Finding a wanted minimum direct gap within crystals that contain selenium

Which of 11 crystals that contain selenium has a minimum direct gap of 2.7 eV, within 0.1 eV? To answer this, PBEsol calculations in FLEUR were run for one candidate at a time. The crystal structures had been relaxed with r2SCAN before these calculations. For all candidates, the mean atomic mass was known beforehand:

\begin{tabular}{lr}
\hline
candidate & mean atomic mass (u) \\
\hline
Pb2SeS (R-3m) & 131 \\
Ca3SeS2 (P-3m1) & 44 \\
Bi2SeO2 (I4/mmm) & 106 \\
TaCu3Se4 (P-43m) & 86 \\
ScCuSeS (Pmm2) & 55 \\
Ba3SeS2 (P-3m1) & 93 \\
Ba5Se4S (Immm) & 103 \\
MgSe (R3m) & 52 \\
Sr3SeS2 (P-3m1) & 68 \\
GaAuSiSe4 (I-4) & 87 \\
Mg2TeSe (I-42d) & 64 \\
\hline
\end{tabular}

The search drew on earlier results for crystals that contain selenium, in which a higher mean atomic mass mostly coincided with a smaller minimum direct gap. The search began with GaAuSiSe4, which gave 1.1 eV. Too low. A lower mean atomic mass was sought, and Ca3SeS2, at 44 u, gave 2.8 eV. It matched 2.7 eV within the tolerance, which identified it as the crystal looked for. The search took two runs.